Search over pressure for a set c-axis product of resistivity and mean free path of MoC (WC type)

The question is which pressure brings the c-axis product of resistivity and mean free path of MoC (WC type) to 19.31 ×10⁻¹⁶ Ω m², within 0.05 ×10⁻¹⁶ Ω m². Calculations with r2SCAN in the unnamed code answer it. Runs are possible only at 0, 5, 10, 15 and 20 GPa.

The first run, at 0 GPa, gives 20.14 ×10⁻¹⁶ Ω m². The first setting lay at the edge of the range. The resulting value was too high. The search could only continue in one direction. It continued with 5 GPa. The value there is 19.83 ×10⁻¹⁶ Ω m².

Fitting a straight line to the last two points puts the target at about 13.4 GPa. The run at 15 GPa, the nearest option, gives 19.34 ×10⁻¹⁶ Ω m². This meets the target of 19.31 ×10⁻¹⁶ Ω m² within the tolerance. The search stops after three runs.